We calculate the mean nearest-neighbour distance of Al2B3N5 (Cm) with PBE in GPAW 26.7.0 at several values of the biaxial strain in the (001) plane, and stop when it reaches 1.545 Å within 0.001 Å. At present the workflow accepts just the settings -4.5, -3, -1.5 and 0 %.

The first result is 1.563 Å, at 0 %.

The current value is too high, and stretching a crystal usually moves its atoms apart. The next run therefore uses -3 % and returns 1.545 Å. This is within the tolerance, so the search ends.